The goal is the thickness of a film with (110) faces at which Al2CuIr (Cmme) has a density of states near the Fermi level of 0.39 states/eV per atom, to within 0.01 states/eV per atom. Each run uses PBE in VASP. Only 4.3, 6.5, 8.7 and 10.8 Å are open to calculation.

The first setting tried is 6.5 Å. It yields 0.50 states/eV per atom.

The value is too high, and one point gives no direction. A second run at 4.3 Å gives 0.59 states/eV per atom.

That step made the result worse. Going the other way, to 8.7 Å, gives 0.39 states/eV per atom.

This is within the tolerance. The search ends.